Using LDA in SIESTA 5.4.2, the band gap is calculated for candidates from a set of 13 crystals of four elements, one after another, until one reaches 2.44 eV within 0.10 eV. The crystal structures were relaxed beforehand with a different method, PBEsol. Before the search, the mean atomic mass of all candidates is known. The values are given below.

```
candidate,structure,mean atomic mass (u)
ZnSnBi2O6,R3,69.80
HfNiSiGe,P2_1/m,84.47
GaIn3Cu4O8,P2/m,49.77
NaLiNb2O6,R3m,31.17
CrFeTeSe,P3m1,78.60
Al2SiGeO7,Cm,24.24
InBSbN,R3m,65.35
In2AgAuS4,P222_1,82.84
Ba2SrTi3O9,Cmm2,43.32
Cs4CuRhC4,P-3m1,74.61
Al2Ga2GeO8,C2/m,30.31
SrTi2PbO6,P4/mmm,48.65
TaNb3CN3,P3m1,64.21
```

Earlier results for crystals of four elements show that those with a higher mean atomic mass mostly have a smaller band gap. This guides the choice of candidates.

1. The first calculation is made for TaNb3CN3 and yields 0.00 eV.
2. The value falls short of the target. The next choice is Al2SiGeO7, which has a lower mean atomic mass of 24.24 u, and the calculation gives 3.53 eV.
3. The last two results, joined by a straight line, indicate a mean atomic mass of about 36.58 u. The next candidate is therefore NaLiNb2O6, whose mean atomic mass of 31.17 u is closest, and the calculation gives 2.37 eV.

This is close enough to the target of 2.44 eV, and the search among the crystals ends here.